Pressure at which Li3SeS2 (P4/mmm) attains the wanted lattice parameter c

Sought is the pressure at which Li3SeS2 (P4/mmm) has a lattice parameter c of 10.33 Å, within 0.05 Å. Calculations with PBE in Quantum ESPRESSO 7.5 are used. Calculations can be carried out only at 0, 5, 10, 15 and 20 GPa.

The calculation at 0 GPa yields 11.00 Å. It is known that pressure usually shortens the lattice parameters. With the current value too high, 5 GPa was therefore chosen next, and 10.61 Å was obtained. A straight line through the last two runs reaches the target at about 8.6 GPa. The nearest available setting is 10 GPa, which gives 10.34 Å. This result lies within the tolerance of the target value, so no further runs were made.